Screening crystals of space group P4/mmm that contain silver for a chosen Young's modulus

Here the question was which of 10 crystals of space group P4/mmm that contain silver reaches a Young's modulus of 21.51 GPa, to within 4.00 GPa. The candidates were done one after another with PET-OMat-S in UPET 0.3.1. Earlier calculations give the mean nearest-neighbour distance for every candidate, listed here:

```
candidate,mean nearest-neighbour distance (Å)
TiAl4Ag2Mo,2.73
TiAgPt2,2.81
La2ZnAg,3.26
Al3Ni2Ag,2.55
TiAlAg2,2.81
Al9CuAg2,2.81
NiCu2Ag,2.63
Mg6AgAu,3.01
Al6CoAg4Pt,2.70
In2AgSn,3.15
```

A helpful pattern from earlier work on crystals of space group P4/mmm that contain silver is that those with a larger mean nearest-neighbour distance mostly have a lower Young's modulus. We can use that to decide which candidate to try. The first candidate is Mg6AgAu, and its Young's modulus comes out at 54.47 GPa. That is too high, so the next candidate should have a larger mean nearest-neighbour distance: In2AgSn, with a mean nearest-neighbour distance of 3.15 Å. It gives 23.17 GPa. That is close enough to 21.51 GPa, so the search stops with this crystal.